Determination of the share of Ta replaced by Ag at which Ta (bcc) attains a given density of states near the Fermi level

The density of states near the Fermi level of Ta (bcc) is to be brought to 0.32 states/eV per atom, with a tolerance of 0.05 states/eV per atom, by varying the share of Ta replaced by Ag. All values are obtained from MN12-L calculations in VASP. Before the values were computed, the structures were relaxed with r2SCAN. It is assumed that runs are possible at 0, 12.5, 75 and 100 % and at no other settings.

A first run is made at 0 %, and a value of 1.26 states/eV per atom is obtained. The first run was made at the extreme setting, and the value obtained is too high. Only settings on one side remain, so 75 % is taken next. It gives 0.56 states/eV per atom. The target has been approached but not reached. Continuing in the same direction, 100 % is chosen, and 0.30 states/eV per atom is obtained. The target of 0.32 states/eV per atom is thus met within the tolerance, and the search is complete after three runs. If the results are interpolated, exactly 0.32 states/eV per atom is expected at about 98.1 %.